At which strain along [001] under uniaxial stress does CsSnI3 (cubic perovskite) have a uniaxial stress of -0.46 GPa? A deviation of up to 0.08 GPa is accepted. The search uses r2SCAN calculations run in VASP. The set of accessible settings is limited to -2, -1, +1 and +2 %.

At +1 %, the first run gives 0.39 GPa. Status: the value is too high. Known relation: more stretching needs more tensile stress. Next setting: -2 %. Result: -0.91 GPa.

By a straight line through the last two points, the target lies near -1.0 %. -1 % is the nearest setting available. It yields -0.43 GPa. The condition is fulfilled. No further runs are needed.

The following table gives every run described so far. The rows follow the order in which the runs were made.

| strain (%) | uniaxial stress (GPa) |
|---|---|
| 1 | 0.39 |
| -2 | -0.91 |
| -1 | -0.43 |